Locating the biaxial strain in the (001) plane at which W (bcc) reaches a target mean nearest-neighbour distance

For W (bcc), we vary the biaxial strain in the (001) plane until the mean nearest-neighbour distance matches 2.7553 Å within 0.0020 Å. All runs use PBE in Quantum ESPRESSO 7.5. The available settings are limited to -3, -2, -1 and 0 %.

We start at -3 % and obtain 2.7246 Å. So far the result is too low. From physics, stretching a crystal usually moves its atoms apart. This points to -1 %, and the run gives 2.7446 Å. From a straight line through the two most recent runs, the target lies at roughly +0.1 %. At 0 %, the closest available setting, we find 2.7553 Å. The search therefore ends after three runs, since the result falls within the tolerance.